**Finding the biaxial strain in the (0001) plane at which Al4C3 (R-3m) reaches a target elastic constant C13**

At what biaxial strain in the (0001) plane is the elastic constant C13 of Al4C3 (R-3m) 58.8 GPa, to within 0.4 GPa? We find out with PBEsol calculations in Quantum ESPRESSO. Runs are possible only at -1, -0.5, 0, +0.5 and +1 %.

The first try uses 0 % and yields 54.7 GPa. That is too low. One run does not show which way to go, so a second run follows at +0.5 %. It gives 52.7 GPa.

A straight line through the last two runs reaches the target near -1.02 %. The nearest available setting is -1 %, which gives 59.0 GPa. This lies within the tolerance, so the search ends after three runs.